At which biaxial strain in the (0001) plane does the density of GaInN2 (P3m1) reach 6.434 g/cm³, within 0.010 g/cm³? Calculations with PET-OMAD-S in UPET can answer this. Runs were possible at a fixed set of settings only. These were -1.5, -0.75, 0, +0.75 and +1.5 %.

The search begins at 0 %, with a result of 6.567 g/cm³.

It is known that stretching a crystal usually lowers its density. With the value too high, the search turns to +1.5 %. The result there is 6.432 g/cm³.

That meets the target of 6.434 g/cm³, so the search is over.

The runs suggest, by interpolation, that 6.434 g/cm³ itself is reached at about +1.478 %.